For CdSe (zinc blende), a strain normal to the plane of 0.94 % is wanted, within 0.10 %. The biaxial strain in the (001) plane that gives it is found from Stillinger-Weber calculations in LAMMPS. Calculations can be carried out at -1.6, -0.8, +0.8 and +1.6 %, and at no other settings.

The first run is made at +1.6 %. It gives −1.34 %. +0.8 % is chosen next. The reason is that the current value is too low and a crystal that is stretched in a plane usually gets thinner across it. The run at +0.8 % gives −0.67 %. A straight line through the last two runs reaches the target at about −1.12 %. The nearest available setting is −0.8 %. It gives 0.67 %. The step went the right way. It fell short, so −1.6 % is taken next. It gives 1.33 %. The target of 0.94 % is bracketed by −1.6 % and −0.8 %. These settings are neighbours, so nothing lies between them. Neither result is within the tolerance. −0.8 % gives the closest value, 0.67 %. The estimate from a straight line between the two is about −1.13 %.